The question is which of 10 crystals of space group P3m1 has a maximum zone-centre phonon frequency without LO shift within 10.0 cm⁻¹ of 188.2 cm⁻¹. PBE calculations in VASP 6.6.1 are done for one candidate at a time. From earlier calculations, the mean nearest-neighbour distance of each candidate is known. The values are given in the following table.

```
candidate  mean nearest-neighbour distance (Å)
MnHgS2                                    2.46
K2Cd2SbP                                  2.94
SiGe2Sn                                   2.51
Al2SbAs                                   2.54
MgHgSe2                                   2.64
Mg2HgAsP                                  2.70
Sc2AlInN4                                 2.04
NiIrRu2                                   2.60
CuAuSnSb                                  2.73
ZnSiP2                                    2.27
```

Among crystals of space group P3m1, a larger mean nearest-neighbour distance has mostly gone together with a lower maximum zone-centre phonon frequency without LO shift in earlier results, and the choice was made accordingly.

The first candidate is Mg2HgAsP, with a maximum zone-centre phonon frequency without LO shift of 271.9 cm⁻¹. The result is too high, so a crystal with a larger mean nearest-neighbour distance is chosen next: CuAuSnSb, with 2.73 Å. It gives 185.8 cm⁻¹. The result for CuAuSnSb, 185.8 cm⁻¹, meets the target of 188.2 cm⁻¹. In total two runs were needed.